Screening crystals of three elements for a target band gap

Which of 10 crystals of three elements has a band gap of 3.36 eV, to within 0.10 eV? Each candidate is calculated in turn with PBE in Quantum ESPRESSO 7.5. For reference, the table below lists the formation energy of every candidate from previous calculations.

```
candidate         formation energy (eV/atom)
ZrGeO4 (Pc)                          -2.4521
YNbO4 (C2/c)                         -3.1638
CdPtSe2 (P-3m1)                      -0.2015
Al6GaP7 (R3m)                        -0.6063
Mn2Cr2C (P4/mmm)                      0.0805
CdSO4 (Cmcm)                         -1.3468
Zr4CN3 (Pm-3m)                       -1.5872
TaRuO4 (Cmmm)                        -1.8818
TiNbSi2 (Immm)                       -0.4598
YScO3 (P6_3/mmc)                     -3.5274
```

Candidates are picked using a trend seen in earlier results for crystals of three elements, where a higher formation energy mostly goes with a smaller band gap.

Starting with TiNbSi2, the result is 0.00 eV.

This is too low, so a crystal with a lower formation energy is tried next: YNbO4, whose formation energy is -3.1638 eV/atom. It gives 3.69 eV.

Since this lies above the target, the next candidate is ZrGeO4, with a higher formation energy of -2.4521 eV/atom. It gives 3.42 eV.

This is the crystal that matches 3.36 eV, so the search finishes here.